The question is which of 12 films with (11-20) faces has an ionisation energy of 5.31 eV, within 0.03 eV. The ionisation energy is calculated with PBE+D3(BJ) in GPAW, one candidate at a time. Before these calculations, the structures had been relaxed with a different method, PBE. From earlier calculations we already know the band gap of each candidate:

```
candidate            crystal structure                    film  band gap (eV)
SiPb(11-20)                   wurtzite                   8.8 Å           0.37
GaInSbP(11-20)                    P3m1                   4.3 Å           1.45
CdSnP2(11-20)                      R3m                   4.2 Å           1.38
Cd2Si2SbAs3(11-20)                   –  8 Å, Sb at the surface           0.26
ZnBeTeS(11-20)                     R3m                   7.8 Å           2.27
Ga2AsP(11-20)                      R3m                   8.0 Å           1.21
AlGaAsN(11-20)                    P3m1                   5.4 Å           0.48
Al2Ga2BiSb2P(11-20)                  –   9 Å, P at the surface           0.61
AlGa2SbAs2(11-20)                 P3m1                   4.2 Å           1.52
Al2PN(11-20)                      P3m1                   7.0 Å           1.53
MgSnAs2(11-20)                       –  9 Å, As at the surface           0.56
In2SbAs(11-20)                     R3m                   9.1 Å           0.67
```

What helps in picking candidates is that, for films with (11-20) faces, earlier results mostly pair a larger band gap with a higher ionisation energy. First up is GaInSbP(11-20), with an ionisation energy of 5.06 eV. That is too low, so the next candidate should have a larger band gap: ZnBeTeS(11-20), with 2.27 eV. It gives 5.30 eV. ZnBeTeS(11-20) gives 5.30 eV, which meets the target of 5.31 eV, in two runs.